### Setting the minimum direct gap of Sb2O3 (Pccn) by variation of biaxial strain in the (001) plane

The biaxial strain in the (001) plane giving a minimum direct gap of 2.345 eV ± 0.020 eV for Sb2O3 (Pccn) is sought. Runs are made with PBE in CP2K. The calculations used structures previously relaxed with PBEsol. Runs are possible only at the following settings: 0, +1.5, +3 and +4.5 %.

The first run is made at 0 %. Result: 1.870 eV. +3 % was chosen next, because the first run, made at one end of the range, had given a value that was too low and left settings on only one side. It gave 2.278 eV. Since the last step fell short, the setting is moved on to +4.5 %, which gives 2.339 eV. This falls within the tolerance, so no further settings were tried.